To locate the pressure at which MnFe6Co (Pmm2) attains a volume per atom of 9.87 Å³ within 0.02 Å³, we performed PBEsol calculations in GPAW at several settings. Within the present set of calculations, the setting can take only the values 0, 4, 8, 12 and 16 GPa, and values in between are not accessible.

At 0 GPa, the starting point of the search, the result is 9.98 Å³. As the current result is too high and pressure lowers the volume per atom, the search continues on the side this indicates, with 4 GPa. That run gives 9.86 Å³. Since this falls inside the tolerance, the search ends, after two runs in total. From interpolation between the runs, a value of exactly 9.87 Å³ corresponds to a setting of about 3.67 GPa.